Selecting from elemental crystals by shear modulus

In this example we search 16 elemental crystals for a shear modulus of 109 GPa, allowing 7 GPa, and we calculate the shear modulus of one candidate at a time with WC in SIESTA 5.4.2. Each candidate's volume per atom is already available from earlier calculations, and the table below sets these values out.

```
candidate      volume per atom (Å³)
Fe (bcc)                       11.0
In (I4/mmm)                    26.2
Se (P3_221)                    24.4
Sn (I4/mmm)                    27.2
Fe (hcp)                        9.9
Mo (bcc)                       15.5
Pb (fcc)                       30.8
As (Pm-3m)                     20.3
Co (fcc)                       10.5
Pd (P6_3/mmc)                  14.7
Na (bcc)                       36.4
Na (I4/mmm)                    36.4
Ta (bcc)                       17.7
Si (P6_3/mmc)                  20.4
W (bcc)                        15.8
Fe (fcc)                       10.0
```

Our choice is guided by earlier results for elemental crystals, in which a larger volume per atom mostly went along with a lower shear modulus.

1. For the first candidate, Pd, the shear modulus comes to 44 GPa.
2. Since the value is too low, the search turns to a smaller volume per atom, choosing Fe (hcp) (9.9 Å³). It gives 201 GPa.
3. A linear estimate from the last two results places the target near a volume per atom of 12.7 Å³. Among those left, Fe (bcc) comes closest with 11.0 Å³, and the calculation gives 93 GPa.
4. To raise the result, a candidate with a smaller volume per atom is selected: Fe (fcc) (10.0 Å³), giving 185 GPa.
5. As the last result is too high, we pick Co, whose volume per atom of 10.5 Å³ is larger, and find 110 GPa.

With this result inside the tolerance, we have found the crystal we were looking for.